This entry records a search for the strain along [1-100] under uniaxial stress that brings the volume per atom of AlGa4In3Se8 (P3m1) to 26.66 Å³, with a tolerance of 0.03 Å³. Each run uses MACE-MPA-0+D3(BJ) in MACE 0.3.16. Results can only be obtained for -1, 0, +1 and +2 %.

The initial calculation, at 0 %, returns 26.61 Å³.
At this stage the result is too low. It is known that stretching a crystal usually gives it more volume, so the search moved to +1 %, which gave 26.74 Å³.
The search ends without a match. Settings 0 % and +1 % are neighbours whose results bracket 26.66 Å³, yet both fall outside the tolerance. Of the two, 0 % comes closest at 26.61 Å³. Linear interpolation puts the target at roughly +0.4 %.